This report tracks a search: we vary the pressure for MgZnO2 (C2/m) until its lattice parameter b reaches 2.964 Å within 0.003 Å, calculating with PBEsol in VASP. We restrict the search to 0, 2.5, 5, 7.5 and 10 GPa, since the setup allows runs at these settings only.

At 0 GPa, the first calculation yields 3.003 Å. The result so far is too high. Since pressure usually shortens the lattice parameters, the search moves to 2.5 GPa, which gives 2.989 Å. Drawing a straight line through the last two results, we expect the target at about 7.0 GPa. The closest setting we can use is 7.5 GPa, which gives 2.963 Å. This falls within the tolerance, which completes the search in three runs.